At which biaxial strain in the (10-10) plane does the in-plane stress of MgZn4O5 (R3m) reach 3.487 GPa, within 0.300 GPa? I answer this with rigid-ion Morse calculations in LAMMPS. Runs are available at -2, -1, +1 and +2 % and at no other settings.

My first run is at +1 %. It gives 1.741 GPa.

So far the result is too low. Because more stretching needs more tensile stress, the next run used +2 %. It gives 3.450 GPa.

It matches the target of 3.487 GPa within the tolerance. Search complete.